At which biaxial strain in the (001) plane does the density of FeGe2 (I4/mcm) reach 7.59 g/cm³, within 0.01 g/cm³? We answer this with CHGNet 0.3.0 calculations in the chgnet package. We can run the calculations only at -2, -1, 0, +1 and +2 %.

Starting at +1 %, we obtain 7.66 g/cm³.
With the value too high, we turn to +2 %, because stretching a crystal usually lowers its density. This run gives 7.59 g/cm³.
That is close enough to the target of 7.59 g/cm³, and the search ends.